### Thickness of a film with (110) faces needed for a chosen mean nearest-neighbour distance in Si2GeC (Pmc2_1)

Goal: find the thickness of a film with (110) faces that gives Si2GeC (Pmc2_1) a mean nearest-neighbour distance of 1.9980 Å, to within 0.0020 Å. Each run is a PET-MAD-S 1.6 calculation in UPET. Calculations exist for 6, 9, 12 and 15.1 Å and for no other settings.

At 12 Å, the first run gives 1.9910 Å. The value is too low, but the direction is not yet known. A second run at 9 Å gives 1.9777 Å. This step moved away from the target. A run at 15.1 Å, on the opposite side, gives 1.9991 Å. This is within the tolerance, so the search ends.